### Picking one of the crystals of three elements by its maximum lasting d-shell moment

Among 11 crystals of three elements, we are looking for one whose maximum lasting d-shell moment is 0.4 μB, to within 0.1 μB. Each candidate is calculated in turn with PBEsol+DMFT in w2dynamics. The atomic positions and cell shapes were relaxed in advance, using rVV10. The calculations assume a paramagnet at 600 K. Earlier calculations provide the maximum instantaneous d-shell moment of every candidate, as listed here.

| candidate | structure | max. instantaneous moment of a d shell (μB) |
|---|---|---|
| ZnCoS2 | P-4m2 | 2.8 |
| ZrVS4 | P-3m1 | 1.9 |
| NbPt2S6 | C2/m | 1.7 |
| MnGa2S4 | P-3m1 | 4.6 |
| HfVSe4 | P-3m1 | 2.0 |
| Pt2MoS6 | C2/m | 2.2 |
| Ti3Te5Se | R3 | 1.5 |
| CrCu2S4 | P-42m | 1.9 |
| Mo3Te5Se | R3 | 1.8 |
| VSnS4 | P-3m1 | 1.9 |
| ZnCoSe2 | P-4m2 | 2.9 |

Earlier results show that, for crystals of three elements, the maximum lasting d-shell moment is mostly larger where the maximum instantaneous d-shell moment is larger. This is the rule we use to pick candidates.

The first candidate is ZnCoSe2, and its maximum lasting d-shell moment comes out at 2.8 μB. That is too high, so next we take a crystal with a smaller maximum instantaneous d-shell moment: Ti3Te5Se, whose maximum instantaneous d-shell moment is 1.5 μB. It gives 0.1 μB. From a straight line through the previous two results, the target should sit at a maximum instantaneous d-shell moment near 1.7 μB. The best match left is NbPt2S6, whose maximum instantaneous d-shell moment is 1.7 μB, and it gives 0.5 μB. NbPt2S6 meets the target with 0.5 μB, after three runs.